The task: find the biaxial strain in the (11-20) plane that gives GaAlN2 (R-3m) a density of 5.752 g/cm³, within 0.020 g/cm³. We calculate with PET-OMat-S in UPET. We can run the calculation only at -1, 0, +1 and +2 %.

At 0 % the calculation gives 5.707 g/cm³. Physics points the way here: stretching a crystal usually lowers its density. With the value too low, we pick -1 %. The result is 5.801 g/cm³. The target of 5.752 g/cm³ sits between the results of -1 % and 0 %, two adjacent settings. Neither is close enough. So the search stops here. The nearer one is 0 %, which gives 5.707 g/cm³. A straight line between them meets the target at about -0.5 %.